The question is which of 9 crystals that contain silver has a longitudinal speed of sound of 4.17 km/s, within 0.04 km/s. The longitudinal speed of sound is calculated with r2SCAN in GPAW 26.7.0, one candidate at a time.

For each candidate the mean atomic mass is already available:

```
candidate           mean atomic mass (u)
YAg (CsCl type)                       98
Al2AgAsSe2 (I-4m2)                    66
LaAg (CsCl type)                     123
AlCd2AgTe4 (I-42m)                   109
In2AgAsSe2 (I-4m2)                    95
CdAg2SiS4 (I-42m)                     61
LiAg7 (Fm-3m)                         95
Ga2AgAsSe2 (I-4m2)                    80
AgAu3 (Cu3Au type)                   175
```

Among crystals that contain silver, a higher mean atomic mass has mostly gone together with a lower longitudinal speed of sound in earlier results, and we can use that to pick candidates.

The calculation for LaAg, the first candidate, gives 3.31 km/s.

That is too low, so the next candidate should have a lower mean atomic mass: CdAg2SiS4, with 61 u. It gives 4.38 km/s.

Too high. A higher mean atomic mass should help, so Ga2AgAsSe2 is next, with a mean atomic mass of 80 u, and it gives 4.16 km/s.

So this crystal is the one, found after three runs.